For TaNbO5 (Pmm2), the strain along [001] under uniaxial stress that gives a band gap of 1.947 eV within 0.010 eV is determined with PBE, using CP2K. No settings other than -3, -2, -1 and 0 % can be used for runs.

At 0 %, a value of 2.042 eV is obtained in the first run. -2 % was chosen next and gave 1.842 eV. It was selected because the first run, made at an extreme setting, gave a value that was too high, which leaves only the settings on one side.

A straight line through the last two runs reaches the target at about -0.9 %. The nearest available setting, -1 %, gives 1.943 eV. The target of 1.947 eV is thereby met within the tolerance. No further runs are needed.

The runs described above are collected in the following table in chronological order.

```
strain (%)  band gap (eV)
0                   2.042
-2                  1.842
-1                  1.943
```